**Which of the crystals of space group Pmm2 has the wanted shear modulus**

We search 13 crystals of space group Pmm2 for one whose shear modulus equals 31.9 GPa within 3.0 GPa. Each candidate in turn gets a calculation with PET-OMat-S in UPET 0.3.1.

We know the volume per atom of each candidate from earlier calculations, and the table shows these values.

```
candidate     volume per atom (Å³)
AlGaIn2As2P2                  24.9
Al4NiCu2Rh                    13.0
GaNi6Bi                       12.7
NiPdSi2                       13.0
MnCuAuPt                      15.0
FeCoNiCu                      11.3
LaZrHf2                       25.4
MnCoCu5Pd                     12.4
MnFeCoNi                      10.7
AlGa2InSb4                    31.6
Ta3Nb3C2N4                    11.2
Ti3WSi4                       14.9
CaMgAsI                       37.4
```

To choose among the candidates, the search uses what earlier results show for crystals of space group Pmm2, namely that a larger volume per atom mostly comes with a lower shear modulus.

The search starts with MnCoCu5Pd, whose shear modulus comes out as 51.5 GPa. Too high, so we pick a crystal with a larger volume per atom, namely MnCuAuPt at 15.0 Å³. It yields 54.0 GPa. MnCuAuPt does not follow the rule of thumb: its result lies further from the target, so more than the volume per atom matters. A larger volume per atom should bring the value down, so we try AlGaIn2As2P2 (24.9 Å³) and find 33.9 GPa. With this result, the search has found the crystal it needs.